Here we search for the share of P replaced by Sb that brings the mean nearest-neighbour distance of BP (zinc blende) to 2.03 Å within 0.02 Å, using PBEsol in VASP. The available settings are 0, 25, 50, 75 and 100 %, and no others can be used for a run.

Our first calculation is at 100 %. It gives 2.27 Å. With the first run at one end of the range giving too high a value, the search can only continue toward the other end. The next step is 50 %, which yields 2.07 Å. The last step went the right way but not far enough, so we go further, to 0 %. This gives 1.96 Å. The linear estimate from the two latest results is about 32 %. The closest setting to that is 25 %, which gives 2.02 Å. This is close enough to 2.03 Å, so the search is complete after four runs.